The question is at which share of Ge replaced by Sn the lattice parameter c of SiGe3 (P-4m2) reaches 5.872 Å, within 0.030 Å. It is answered by calculations with PET-OMat-S in UPET. At settings other than 0, 33.3, 50, 83.3 and 100 %, no runs could be done.

The search begins at 83.3 %, where the result is 6.242 Å. The value lies above the target. To establish the direction of change, a further run is made at 100 %, which yields 6.362 Å. Drawing a straight line through the two most recent results gives an estimate of about 32 %. At the nearest available setting, 33.3 %, the value is 5.879 Å. This result is close enough to the target of 5.872 Å, so the search stops here, after three runs in total.